Finding the strain along [11-20] under uniaxial stress that gives HfTi4N5 (R-3m) the wanted volume per atom

Goal: find the strain along [11-20] under uniaxial stress at which the volume per atom of HfTi4N5 (R-3m) is 9.968 Å³, give or take 0.006 Å³. The calculations are done with SevenNet-l3i5 in SevenNet. Only a fixed set of settings is available for runs, namely -1.5, -0.75, 0, +0.75 and +1.5 %.

The first run, at 0 %, gives 10.032 Å³. Given that stretching a crystal usually gives it more volume, and with the last value too high, the search moves on to -1.5 %. That run gives 9.971 Å³. This falls inside the tolerance, so the search is finished.